Calculations with AM05 in VASP were performed for one candidate at a time, in order to identify among 16 crystals that contain niobium one whose formation energy is -0.8338 eV/atom, within 0.0400 eV/atom.

The following table gives the volume per atom of the candidates, taken from earlier calculations.

```
candidate      structure  volume per atom (Å³)
Nb2AsC          P6_3/mmc                 14.11
TiTaNb2             P4mm                 17.32
Ta3NbWMo3           Cmm2                 16.31
HfTa2NbGa2Co6       P3m1                 12.93
Nb6AlGa             Pm-3                 17.03
NbV5Sn2            P-4m2                 15.40
NbMo3              Pm-3n                 16.12
NbCo6Si2Ge4        P-6m2                 12.14
Nb5VSn2            P-4m2                 17.78
NbMoSiC             P3m1                 12.93
NbSiC2            P6_3mc                 12.13
HfNbC2            P4/mmm                 11.50
TaNbW12             Cmmm                 15.72
TaNbIrRu5           Pmm2                 14.26
Nb6GaSn             Pm-3                 17.63
HfNb2N3            P-3m1                 10.70
```

In the search, use was made of the tendency, seen in earlier results for crystals that contain niobium, of a larger volume per atom to go mostly with a higher formation energy.

A value of -0.6915 eV/atom was obtained for the first candidate, Nb2AsC. This result is too high, so a candidate with a smaller volume per atom was taken next: HfTa2NbGa2Co6, with a volume per atom of 12.93 Å³. It gave -0.3693 eV/atom. The calculation for HfTa2NbGa2Co6 contradicted the rule of thumb by moving away from the target. Other factors besides the volume per atom are therefore involved, and the search was continued. As the value exceeded the target, HfNb2N3, whose volume per atom is smaller at 10.70 Å³, was calculated next and gave -1.3732 eV/atom. By a linear estimate from the two latest results, the target corresponds to a volume per atom of about 11.90 Å³. The closest remaining candidate, NbSiC2 at 12.13 Å³, yielded 0.1559 eV/atom. According to a linear estimate, a volume per atom of about 11.20 Å³ is required. The nearest candidate left is HfNbC2, at 11.50 Å³, which gave -0.8114 eV/atom. The search was accordingly concluded, this crystal being the one that was looked for.